**Setting the density of MnFe2PdB2 (Cmm2) by varying the biaxial strain in the (100) plane**

The aim is a density of 8.005 g/cm³ for MnFe2PdB2 (Cmm2), within 0.010 g/cm³. The biaxial strain in the (100) plane required is searched for with PET-OMat-S in UPET 0.3.1. Calculations are available for 0, +1, +2 and +3 % only.

The first calculation, at +1 %, results in 8.167 g/cm³. It is known that stretching a crystal usually lowers its density. As the current value is too high, +3 % is run next and gives 8.002 g/cm³. This result lies within the tolerance, so no further runs are made.